## Candidates among crystals of space group P-3m1 that contain sulfur for a wanted elastic constant C13

The target was an elastic constant C13 of 54.2 GPa, within 2.0 GPa. The candidates were 11 crystals of space group P-3m1 that contain sulfur. I calculated one at a time, with PET-OMAD-S in UPET.

These are the volumes per atom from earlier calculations, one per candidate.

```
candidate  volume per atom (Å³)
Bi2SO2                    18.14
Mg2SnS3                   19.54
MgPb2SeS2                 23.66
Ge6SeS5                   19.43
LiGaS2                    16.20
Ge3Te2S                   23.36
ZnSn2S3                   20.71
Sn3Te2S                   28.30
CsLi3S2                   31.20
La2SO2                    19.61
Pb3Te2S                   30.70
```

Earlier results for crystals of space group P-3m1 that contain sulfur show that those with a larger volume per atom mostly have a lower elastic constant C13. I used that to pick the next candidate.

1. The first run was for Mg2SnS3. It gave an elastic constant C13 of 46.4 GPa.
2. That falls short. A crystal with a smaller volume per atom should help, so I ran Bi2SO2, whose volume per atom is 18.14 Å³. It gave 79.5 GPa.
3. A straight line through the two latest results hits the target at a volume per atom of about 19.21 Å³. The best match left is Ge6SeS5, at 19.43 Å³, and it gave 56.0 GPa.

This one fits, so I stopped here.